Target: a band gap of 1.053 eV, with a tolerance of 0.080 eV. Candidates: 12 crystals of space group I2_12_12_1. Each is calculated in turn with r2SCAN in the unnamed plane-wave code.

The candidates and their formation energy, as found in earlier calculations, are these:

<table>
<tr><th>candidate</th><th>formation energy (eV/atom)</th></tr>
<tr><td>AlAuSeS</td><td>−0.65</td></tr>
<tr><td>SiGe2Sn</td><td>0.07</td></tr>
<tr><td>AlCuSeS</td><td>−0.86</td></tr>
<tr><td>ZrTaV4</td><td>−0.01</td></tr>
<tr><td>ZnSiSbAs</td><td>−0.12</td></tr>
<tr><td>GaInAsP</td><td>−0.42</td></tr>
<tr><td>MgSiSbAs</td><td>−0.24</td></tr>
<tr><td>MgSnAsP</td><td>−0.41</td></tr>
<tr><td>LiGaSeS</td><td>−1.13</td></tr>
<tr><td>AlAgSeS</td><td>−0.83</td></tr>
<tr><td>MgGeAsP</td><td>−0.38</td></tr>
<tr><td>ZnHg2Te3</td><td>−0.21</td></tr>
</table>

Among crystals of space group I2_12_12_1, a higher formation energy has mostly gone with a smaller band gap in earlier results, and this guides which candidate we try.

First up is SiGe2Sn, which gives 0.386 eV. That's too low, so next is a crystal with a lower formation energy: ZnHg2Te3, at −0.21 eV/atom. It gives 0.000 eV. The rule of thumb fails for ZnHg2Te3, whose result moved away from the target. The formation energy alone does not settle it, so we keep going. Because the result is too low, AlAuSeS is calculated next. Its formation energy of −0.65 eV/atom is lower, and it yields 1.292 eV. The last value is too high. A higher formation energy points to GaInAsP, at −0.42 eV/atom, which gives 0.985 eV. The result is close enough to 1.053 eV, so we have found the crystal we were after.